r2SCAN+rVV10 calculations in the unnamed code are used to identify, among 12 crystals that contain oxygen, a crystal whose volume per atom equals 10.543 Å³ within 0.300 Å³. One candidate is calculated at a time. The table below lists the previously known mean atomic mass of each candidate.

| candidate | structure | mean atomic mass (u) |
|---|---|---|
| SiGe2SnO8 | Cmm2 | 35 |
| GaBO3 | R-3c | 26 |
| Ca3MnO4 | P4/mmm | 30 |
| TaNbH2O6 | R-3 | 37 |
| SrPbO2 | Pmc2_1 | 82 |
| YScAl2O6 | R3 | 28 |
| TiZn2Ni2SiO8 | Imm2 | 32 |
| CoAuH4O4 | P-1 | 32 |
| Sr2HfPbO6 | Fm-3m | 66 |
| HfNbO4 | Pmmn | 56 |
| WO2 | R3m | 72 |
| Ge2SnO6 | C222 | 40 |

The choice of candidates is guided by earlier results for crystals that contain oxygen, in which those with a higher mean atomic mass mostly show a larger volume per atom.

Calculation of the first candidate, WO2, gives 11.284 Å³. The result lies above the target, and the next candidate is therefore Sr2HfPbO6, whose mean atomic mass is lower at 66 u. A value of 14.361 Å³ is obtained. For Sr2HfPbO6, the deviation from the target increases rather than decreases, which shows that the mean atomic mass is not all that matters. The search proceeds. A lower mean atomic mass is sought next because the value is too high, and Ge2SnO6, with a mean atomic mass of 40 u, gives 18.098 Å³. Contrary to expectation, the result for Ge2SnO6 departs further from the target. The mean atomic mass thus provides only a partial guide, and the search goes on. A lower mean atomic mass is sought next because the value is too high, and YScAl2O6, with a mean atomic mass of 28 u, gives 10.503 Å³. This crystal is therefore the one sought, and the search was ended after four runs.